To find a crystal among 12 crystals of space group I4/mmm with a formation energy of -2.85 eV/atom to within 0.10 eV/atom, sequential LDA calculations were carried out in SIESTA.

Prior calculations supplied the mean nearest-neighbour distance for the candidates, which is tabulated as follows.

| candidate | mean nearest-neighbour distance (Å) |
|---|---|
| Hf2MoSi6 | 2.6220 |
| HgSe | 2.7664 |
| SnPb2S3 | 2.8859 |
| Pb4As2O | 2.6277 |
| Sn4PbTe5 | 3.1305 |
| TaCo2W2 | 2.5453 |
| ZnPb4Se5 | 2.7875 |
| HfTa2O6 | 2.1314 |
| K2MgF4 | 2.1247 |
| SnPb2Se3 | 2.9994 |
| Sr3Ru2Br2O5 | 2.3122 |
| Ca3Ga2Cl2O5 | 2.1843 |

The selection relied on a trend observed earlier for crystals of space group I4/mmm: where the mean nearest-neighbour distance was larger, the formation energy was mostly higher as well. We began with ZnPb4Se5, which gave -0.49 eV/atom. Since the value exceeded the target, the next candidate was chosen with a smaller mean nearest-neighbour distance. The calculation for Ca3Ga2Cl2O5 (2.1843 Å) yielded -2.80 eV/atom. The result met the target of -2.85 eV/atom within the tolerance, and this crystal was taken as the one sought.